### Screening crystals that contain tin for a desired minimum direct gap

Which of 14 crystals that contain tin has a minimum direct gap of 0.919 eV, within a tolerance of 0.100 eV? To answer this, the minimum direct gap of individual candidates is calculated in turn with PBEsol in VASP.

Values of the mean atomic mass, available beforehand for every candidate, are collected in the table below.

| candidate | structure | mean atomic mass (u) |
|---|---|---|
| AuSn2BiO6 | Pmm2 | 73.9 |
| ZrHfSn2O8 | I-4 | 52.9 |
| ZnSn5O6 | Cm | 62.9 |
| HfTiSn2O8 | C2/m | 49.3 |
| Sn4TeSe4S3 | P3m1 | 84.5 |
| TiSnPb2O6 | I4/m | 67.7 |
| CaSn4O8 | R-3m | 49.5 |
| Cd2SnPb2Se5 | R3m | 115.3 |
| SrTiSnPbO6 | P4mm | 55.7 |
| SiGe2SnO8 | P1 | 35.0 |
| BaSnF4 | R-3m | 55.3 |
| MgCdSnS3 | P3m1 | 58.6 |
| Ge3SnO8 | C2/m | 38.7 |
| Mg2Sn3O8 | C2/m | 41.0 |

Earlier results for crystals that contain tin show that those with a higher mean atomic mass mostly have a smaller minimum direct gap. This tendency guides the choice of candidates here.

The search begins with BaSnF4, for which the calculation gives 3.854 eV. The result is above the target, which points to a crystal with a higher mean atomic mass. For Cd2SnPb2Se5, with a mean atomic mass of 115.3 u, the value obtained is 0.312 eV. This value is too low, so a crystal with a lower mean atomic mass is considered next: Sn4TeSe4S3, whose mean atomic mass is 84.5 u. It gives 0.599 eV. To raise the result, a candidate with a lower mean atomic mass is selected, namely AuSn2BiO6 (73.9 u). It yields 1.012 eV. As this value is within the tolerance of the target, the search is concluded, and this crystal is the one sought.